**Finding the biaxial strain in the (0001) plane that gives ZnSe (P6_3mc) a wanted volume per atom**

At which biaxial strain in the (0001) plane does the volume per atom of ZnSe (P6_3mc) reach 24.8 Å³, within 0.1 Å³? To answer this, calculations with SevenNet-0 in SevenNet 0.13.0 are run at several settings. In answering it, we can draw only on calculations at 0, +1.2, +2.4 and +3.6 %, the settings at which runs are possible.

We begin at +1.2 %, where the calculation yields 24.0 Å³. The result up to this point is too low. It is known that stretching a crystal usually gives it more volume, so the setting has to be shifted accordingly, and with +2.4 % the calculation gives 24.4 Å³. A linear estimate from the last two runs places the target at roughly +3.6 %, so the next run is at the nearest available setting, +3.6 %. It gives 24.8 Å³. Since this is within the tolerance, no further runs are needed, and the search ends after three runs.

The table below lists all of the runs described above, in the order in which they were made.

```
strain (%)  volume per atom (Å³)
1.2                         24.0
2.4                         24.4
3.6                         24.8
```